A crystal with a set density, chosen from crystals of space group R-3m

The task is to find, among 15 crystals of space group R-3m, a crystal whose density lies within 0.20 g/cm³ of 7.41 g/cm³. Candidates are calculated one after the other with PET-OMat-S in UPET 0.3.1.

The mean atomic mass of each candidate is already known and is listed below.

```
candidate	mean atomic mass (u)
CoAuSi4	61
Fe4Co3	57
TaV3N4	49
La2BiSb	152
Zr2Ta3N5	80
HfTi2V2N5	45
ZrNbO4	41
LiCrO2	23
Li4Cr3NiO8	23
Zr2NiRuSi2	66
Zr4HfC2N3	61
ZnP3	40
V3Mo2N5	41
ZrTiS4	45
ZrHf	135
```

In earlier results for crystals of space group R-3m, a higher density is mostly found together with a higher mean atomic mass. This helps in picking the next candidate.

For the first candidate, LiCrO2, the calculated density is 4.11 g/cm³. With the value too low, a candidate with a higher mean atomic mass follows. Zr2Ta3N5, whose mean atomic mass is 80 u, gives 11.68 g/cm³. A straight line through the last two results puts the target at a mean atomic mass of about 48 u. Of the candidates left, TaV3N4 comes nearest (49 u), and it gives 8.67 g/cm³. According to a straight line through the last two results, a mean atomic mass of about 36 u should meet the target. The closest of the remaining crystals is ZnP3, with 40 u, which gives 3.74 g/cm³. The result is too low. Turning to a higher mean atomic mass, the next candidate is HfTi2V2N5 (45 u), which gives 7.60 g/cm³. With this, the search has found the crystal it was looking for after five runs.